Finding the biaxial strain in the (001) plane that gives VIn2PO8 (Amm2) a chosen density

We want to know at which biaxial strain in the (001) plane the density of VIn2PO8 (Amm2) reaches 4.521 g/cm³, within 0.009 g/cm³. We answer this with rev-vdW-DF2 calculations in CP2K 2026.2. Runs are available at 0, +1.2, +2.4 and +3.6 % and at no other settings.

A first calculation at 0 % returns 4.637 g/cm³. The value obtained so far is too high. Since stretching a crystal usually lowers its density, the next run uses +1.2 %, which gives 4.579 g/cm³. Drawing a straight line through the last two points puts the target near +2.4 %. We run the closest available setting, +2.4 %, and obtain 4.522 g/cm³. With this result inside the tolerance, we stop after three runs.

Below is a summary of all runs described in this section, in the order in which they were carried out.

| strain (%) | density (g/cm³) |
|---|---|
| 0 | 4.637 |
| 1.2 | 4.579 |
| 2.4 | 4.522 |